**Locating the pressure that yields a desired volume per atom for Li2BiSbS4 (Pmma)**

At which pressure does the volume per atom of Li2BiSbS4 (Pmma) reach 20.56 Å³, within 0.03 Å³? We answer this with PBE calculations in GPAW 26.7.0. Only the settings 0, 0.5, 1 and 1.5 GPa are admissible for the calculations.

A first calculation at 0 GPa returns 21.06 Å³. The value obtained so far is too high. It is known that pressure lowers the volume per atom, so the search moves to 0.5 GPa and obtains 20.88 Å³. A linear estimate from the last two points places the target near 1.39 GPa. We run the closest setting, 1.5 GPa, and obtain 20.56 Å³. No further adjustment is required, as this result meets the tolerance.